## Screening films that contain phosphorus for a target ionisation energy

The candidates are 12 films that contain phosphorus. The goal is an ionisation energy of 5.520 eV, within 0.030 eV. Each candidate is calculated separately with PBEsol in GPAW 26.7.0. PBE was used for an earlier relaxation of the crystal structures. For each candidate, the band gap is already known from earlier calculations. The table shows these values.

```
candidate,crystal structure,film,band gap (eV)
RuP4(001),P-1,11.7 Å,0.201
Al2AsP(010),Cm,6.0 Å,0.300
AlGa4P5(100),Imm2,5.8 Å,0.469
GaInP2(11-20),P3m1,6.1 Å,1.088
Ga2AsP(11-20),–,"8 Å, As at the surface",1.561
GaInAsP(11-20),P3m1,6.2 Å,1.066
AlInP2(11-20),R3m,6.1 Å,0.604
Ga3SbP2(110),–,"12 Å, Sb at the surface",0.193
GaAlP2(11-20),P3m1,9.7 Å,1.624
AlGa3AsP3(010),Cm,5.9 Å,0.445
AlGa2P3(11-20),P3m1,5.8 Å,0.478
GaInSbP(11-20),R3m,6.4 Å,0.235
```

Earlier results for films that contain phosphorus show that those with a larger band gap mostly have a higher ionisation energy. This guides the choice of candidates.

The first calculation is for Al2AsP(010). The ionisation energy is 5.461 eV. The value is too low. AlGa4P5(100) is calculated next, because its band gap of 0.469 eV is larger. The result is 5.522 eV. The sought crystal has been found. No further candidates are checked.